Adjusting strain along [001] under uniaxial stress to reach a target uniaxial stress in Al2AsP (P-4m2)

The question is: what strain along [001] under uniaxial stress brings the uniaxial stress of Al2AsP (P-4m2) to -1.055 GPa, to within 0.200 GPa? The calculations use PBE+D3(BJ) in VASP. The available settings are -3, -1.5, +1.5 and +3 %. Values between them cannot be run.

Run 1 is at -3 % and gives -2.203 GPa. At this point the result is too low. It is known that more stretching needs more tensile stress. Applying this, the next setting is +1.5 %, and the run gives 1.151 GPa. A linear estimate from the last two runs puts the target near -1.5 %. We use the closest available setting, -1.5 %. It gives -1.178 GPa. The result meets the target of -1.055 GPa within the tolerance. The search stops here.

The runs described in this section appear in the table below, in the order in which they were carried out.

<table>
<tr><th>strain (%)</th><th>uniaxial stress (GPa)</th></tr>
<tr><td>-3</td><td>-2.203</td></tr>
<tr><td>1.5</td><td>1.151</td></tr>
<tr><td>-1.5</td><td>-1.178</td></tr>
</table>